# Finding the shear strain between [001] and [110] that gives NiSi2 (fluorite) a target maximum zone-centre phonon frequency without LO shift

For NiSi2 (fluorite), find the shear strain between [001] and [110] that gives a maximum zone-centre phonon frequency without LO shift of 336.7 cm⁻¹, to within 0.9 cm⁻¹. You compute each setting with PBEsol in VASP. Only the settings 0, +1.8, +3.6 and +5.4 % are available for runs.

The first run, at 0 %, gives 330.3 cm⁻¹. Since the first run sits at an end of the available range and falls short of the target, the search continues on the one side that is left. The next run uses +3.6 % and gives 342.6 cm⁻¹.

Drawing a straight line through the last two results puts the target near +1.9 %. The run at +1.8 %, the nearest setting, gives 336.7 cm⁻¹. The value is within the tolerance, and the search ends after three runs.